**Crystal selection by minimum direct gap among crystals of space group I-4m2**

Using SIESTA 5.4.2 and PW91, the minimum direct gap is calculated for candidates from a set of 12 crystals of space group I-4m2, one at a time, until a value within 0.06 eV of 0.32 eV is found.

Earlier calculations give the following values of formation energy for the candidates.

```
candidate	formation energy (eV/atom)
Sc5Al2N7	-1.757
Al3As2N	-0.587
Al3P2N	-0.747
Si9Sn	0.062
LiCr4SbO8	-2.001
Al3Sb2As	-0.307
Si9Ge	0.007
Al3Sb2P	-0.314
LiCr4AsO8	-1.989
LiCr4BiO8	-2.009
AlIn2SbP2	-0.263
Sc5In2N7	-1.377
```

Selection rule, valid for crystals of space group I-4m2: a higher formation energy mostly indicates a smaller minimum direct gap, according to earlier results.

Candidate 1: Al3Sb2As. Calculated minimum direct gap: 0.93 eV. To lower the result, Si9Sn is chosen, whose formation energy is higher (0.062 eV/atom). Its value is 0.32 eV. The result agrees with the target of 0.32 eV within the tolerance. This crystal is therefore the one sought, found after two runs.